# Selection of a crystal by ionisation energy from films that contain silicon

Among 10 films that contain silicon, a crystal with an ionisation energy of 5.41 eV, within 0.10 eV, was sought by calculating the ionisation energy of one candidate after another with PBEsol in GPAW 26.7.0.

The band gap of each candidate is known from earlier calculations and is listed in the following table.

| candidate | crystal structure | film | band gap (eV) |
|---|---|---|---|
| Si5Sn(11-20) | P3m1 | 7.9 Å, H-capped | 1.089 |
| Si2Ge3Sn(010) | Imm2 | 18.2 Å, H-capped | 0.432 |
| Si2Sn(010) | Imm2 | 18.4 Å, H-capped | 0.415 |
| ZrSiO4(110) | I4_1/amd | 4.7 Å | 3.932 |
| TiPdSi2(010) | Pmc2_1 | 4.8 Å | 0.185 |
| SiGe5(100) | I-4m2 | 4.0 Å, H-capped | 1.875 |
| Si2Ge2H(010) | – | 13 Å, H-capped, H at the surface | 0.399 |
| SiGe5C2(11-20) | P3m1 | 9.0 Å | 0.173 |
| HfSiO4(110) | I4_1/amd | 7.0 Å | 4.275 |
| MgSiN2(110) | I-42d | 11.4 Å | 2.716 |

For films that contain silicon, earlier calculations indicate that the ionisation energy is mostly higher where the band gap is larger. The search made use of this.

The first candidate is TiPdSi2(010), whose ionisation energy comes out as 4.75 eV. The result lies below the target, and the search moves to a larger band gap. For Si5Sn(11-20) (1.089 eV) the calculation yields 4.66 eV. The value for Si5Sn(11-20) departs from the expected trend, and the band gap is therefore not all that counts. As the value is below the target, SiGe5(100) is chosen next for its larger band gap of 1.875 eV, and it gives 4.91 eV. The straight line connecting the two most recent results reaches the target at a band gap of about 3.447 eV, so ZrSiO4(110), with 3.932 eV, is calculated next. It gives 7.80 eV. A straight line through the last two results puts the target at a band gap of about 2.231 eV. Of the remaining candidates, MgSiN2(110) comes closest with 2.716 eV, and it gives 5.36 eV. This crystal is therefore the one that was sought, and the search ended there.